Search over share of Te replaced by S for a chosen lattice parameter a of Bi2Te2Se (P2/m)

The task is to find the share of Te replaced by S at which Bi2Te2Se (P2/m) has a lattice parameter a of 7.205 Å, to within 0.020 Å. I use PBE+D3(BJ) in GPAW 26.7.0 for the runs. Calculations can be run at 0, 25, 50, 75 and 100 %, but not at values in between or beyond these.

I start at 0 %, which gives 7.435 Å. Because the first run, at the end of the range, gave a value that was too high, I could only move in one direction. I chose 50 % and obtained 7.207 Å. With that, the target is met and no further runs are needed.